Searching crystals that contain aluminium for a wanted density

Sought is a crystal among 15 crystals that contain aluminium whose density lies within 0.20 g/cm³ of 7.71 g/cm³. Calculations use PBE+D3(BJ) in VASP, one candidate after another. Already available for every candidate is its mean atomic mass:

| candidate | structure | mean atomic mass (u) |
|---|---|---|
| Al2Ga5InS8 | P3m1 | 48.4 |
| GaAl3As4 | Pm | 56.3 |
| Al2GaIn3As3P3 | P31m | 65.5 |
| Al4Te2SeS | Pm | 59.3 |
| K2Al2Se3S | P3m1 | 50.1 |
| Al4C3 | R-3m | 20.6 |
| AlB7PN7 | Imm2 | 14.5 |
| Al4SeS3 | P-6m2 | 35.4 |
| AlIn2N3 | P3m1 | 49.8 |
| La3Al | Cu3Au type | 110.9 |
| Al8Se5S3 | Pm | 44.2 |
| TaAlCl8 | P2 | 49.2 |
| Al8Te3Se3S2 | Pm | 56.2 |
| ZnAl2GeO6 | P-3m1 | 28.8 |
| AlIn2Pd3I2 | I-4m2 | 103.7 |

Guide for the choice: in earlier results for crystals that contain aluminium, the density is mostly higher where the mean atomic mass is higher. Candidate one, Al4SeS3, has a density of 2.65 g/cm³. That is too low, so a crystal with a higher mean atomic mass comes next: AlIn2Pd3I2, with a mean atomic mass of 103.7 u. It gives 7.62 g/cm³. Here the crystal meets the target of 7.71 g/cm³, and no further candidates need checking.